Goal: find the strain along [100] under uniaxial stress at which V2WO6 (P4_2/mnm) has a transverse strain of −0.416 % (±0.060 %). All runs used r2SCAN in the unnamed plane-wave code. Runs are only available at -1.5, -0.75, +0.75 and +1.5 %.

Starting at −0.75 %: 0.297 %. Since a crystal that is stretched in one direction usually shrinks across it and the value so far is too high, +1.5 % is the next setting to try. It gives −0.591 %. Drawing a straight line through the last two results gives about +1.06 %. At +0.75 %, the closest setting, the result is −0.286 %. There is no setting that hits −0.416 %. It falls between the results of the adjacent settings +0.75 % and +1.5 %, both outside the tolerance. Closest: +0.75 %, with −0.286 %. By linear interpolation the target corresponds to about +1.07 %.